We want to find, among 8 crystals of three elements, one whose band gap is 2.211 eV to within 0.100 eV. Each candidate is calculated in turn with r2SCAN0 in VASP 6.6.1. These calculations start from structures that had already been relaxed with r2SCAN+rVV10.

The mean atomic mass is already known for every candidate and is listed below.

```json
[
  {"candidate": "W4TeS7", "structure": "R3m", "mean atomic mass (u)": 90.6},
  {"candidate": "SnSb2Te4", "structure": "C2/m", "mean atomic mass (u)": 124.7},
  {"candidate": "BiFeO3", "structure": "P4mm", "mean atomic mass (u)": 62.6},
  {"candidate": "GeSnSe2", "structure": "P2_1/c", "mean atomic mass (u)": 87.3},
  {"candidate": "LaFeO3", "structure": "P4mm", "mean atomic mass (u)": 48.6},
  {"candidate": "GeSnSe2", "structure": "P2_1/m", "mean atomic mass (u)": 87.3},
  {"candidate": "Mo4TeS7", "structure": "R3m", "mean atomic mass (u)": 61.3},
  {"candidate": "ScFeO3", "structure": "P4mm", "mean atomic mass (u)": 29.8}
]
```

Earlier results for crystals of three elements show that those with a higher mean atomic mass mostly have a smaller band gap, and this guides which candidate to try next.

Starting with GeSnSe2 (P2_1/m), the band gap is 1.699 eV. Below target. The next choice is Mo4TeS7, with a lower mean atomic mass of 61.3 u. Its result is 2.193 eV. Since the result agrees with the target value, 2.211 eV, within the tolerance, this is the crystal we wanted.